The task is to find, among 10 crystals of space group I4/mmm, one whose density is 17.93 g/cm³ within 0.40 g/cm³. The density comes from PBEsol calculations in the unnamed code, run for one candidate at a time. The following list gives the mean atomic mass of each candidate, known in advance.

| candidate | mean atomic mass (u) |
|---|---|
| Zr2HfN3 | 67.2 |
| V8Cr | 51.1 |
| Ba3Sc2O6 | 54.4 |
| TiTa2RuPb4O12 | 76.6 |
| CuAu2 | 152.5 |
| MnRh2Si | 72.2 |
| In3Te2S | 105.3 |
| Au8Sn | 188.3 |
| InPb4Te5 | 158.2 |
| ZrNi2Si2 | 53.0 |

In earlier results for crystals of space group I4/mmm, the mean atomic mass and the density mostly rise together. A higher mean atomic mass therefore points to a higher density, and that guides the choice.

The first candidate is CuAu2, with a density of 16.71 g/cm³. Since the value falls short, a candidate with a higher mean atomic mass comes next. That is InPb4Te5 (158.2 u), which gives 8.03 g/cm³. The value for InPb4Te5 went away from the target despite its mean atomic mass, so that property alone does not settle it. The search goes on from here. To bring the value up, the next candidate has a higher mean atomic mass: Au8Sn (188.3 u). The result is 17.76 g/cm³. That result is within the tolerance of the target, so this is the crystal the search was after.